### Identifying a crystal with a prescribed product of resistivity and mean free path among crystals that contain magnesium

The goal was to identify which of 13 crystals that contain magnesium has a product of resistivity and mean free path of 11.18 ×10⁻¹⁶ Ω m² to within 0.20 ×10⁻¹⁶ Ω m². For this purpose, the product of resistivity and mean free path was calculated with PBE in GPAW, one candidate after another.

The table below lists the volume per atom of each candidate, as known from earlier calculations.

<table>
<tr><th>candidate</th><th>structure</th><th>volume per atom (Å³)</th></tr>
<tr><td>Li2MgPb</td><td>Heusler</td><td>19.86</td></tr>
<tr><td>Mg2GaPt</td><td>F-43m</td><td>16.60</td></tr>
<tr><td>MgPd</td><td>CsCl type</td><td>16.21</td></tr>
<tr><td>MgAu</td><td>CsCl type</td><td>18.06</td></tr>
<tr><td>Li2Mg</td><td>I4/mmm</td><td>20.09</td></tr>
<tr><td>MgCuSn</td><td>half-Heusler</td><td>20.27</td></tr>
<tr><td>MgB2</td><td>P6/mmm</td><td>9.61</td></tr>
<tr><td>MgRh</td><td>CsCl type</td><td>15.28</td></tr>
<tr><td>MgAg</td><td>CsCl type</td><td>18.54</td></tr>
<tr><td>MgAuSn</td><td>half-Heusler</td><td>22.93</td></tr>
<tr><td>YMg</td><td>CsCl type</td><td>27.41</td></tr>
<tr><td>LuMg</td><td>CsCl type</td><td>25.69</td></tr>
<tr><td>LiMgSn</td><td>half-Heusler</td><td>22.16</td></tr>
</table>

Earlier results for crystals that contain magnesium show that those with a larger volume per atom mostly also have a larger product of resistivity and mean free path, and this trend guided the choice among the candidates. We began with Li2Mg, for which the calculation yields 9.02 ×10⁻¹⁶ Ω m². The value falls short of the target, and we therefore selected MgAuSn, whose volume per atom of 22.93 Å³ is larger. Its calculation gives 12.60 ×10⁻¹⁶ Ω m². A straight line through the last two results puts the target at a volume per atom of about 21.80 Å³. Of those left, LiMgSn comes nearest (22.16 Å³), and it gives 11.17 ×10⁻¹⁶ Ω m². The crystal thus meets the target of 11.18 ×10⁻¹⁶ Ω m² within the tolerance and is the one the search was aimed at.